My aim was to find the strain along [11-20] under uniaxial stress for which the volume per atom of CoNi2Cu (R3m) comes to 11.254 Å³ with an accuracy of 0.010 Å³. I did this with EAM in LAMMPS. Runs were possible only at -2.4, -1.2, 0, +1.2 and +2.4 %, so I had to choose from these values.

For a starting point I chose 0 %. This gave 11.165 Å³. Because stretching a crystal usually gives it more volume, and my value was too low, I tried +1.2 % next and obtained 11.221 Å³. I drew a straight line through my last two results, which crosses the target near +1.9 %. The nearest setting available was +2.4 %, giving 11.275 Å³. I found no setting that works. The neighbouring settings +1.2 % and +2.4 % give results on either side of 11.254 Å³, yet both are outside the tolerance. Of the two, +2.4 % comes closest with 11.275 Å³, and a linear estimate puts the target at about +1.9 %.